This section finds the biaxial strain in the (001) plane at which YSc4InN6 (Amm2) has a density of 4.48 g/cm³, within 0.01 g/cm³. The runs use MACE-MPA-0 in MACE. Values can be obtained at -2.4, -1.2, 0, +1.2 and +2.4 %, but not in between.

A first run is made at 0 %. The result is 4.53 g/cm³.

The result so far is too high. Since stretching a crystal usually lowers its density, the next setting is +2.4 %. It gives 4.44 g/cm³.

A straight line through the last two runs reaches the target at about +1.3 %. The nearest setting available is +1.2 %. It gives 4.48 g/cm³.

This lies close enough to the target of 4.48 g/cm³. The search stops after three runs.